# Setting the volume per atom of LaAlO3 (R-3c) by biaxial strain in the (0001) plane

I ran r2SCAN+D3(BJ)-ATM in the unnamed code to find the biaxial strain in the (0001) plane at which LaAlO3 (R-3c) reaches a volume per atom of 10.1 Å³. The tolerance was 0.1 Å³. At the moment the only settings I can compute are -4.5, -3, -1.5 and 0 %.

Starting at -3 %, I got 10.3 Å³.

The current value is too high. The relevant fact here is that stretching a crystal usually gives it more volume. Following it, the next setting is -4.5 %. That run gives 10.1 Å³.

This one is within the tolerance. The search is finished.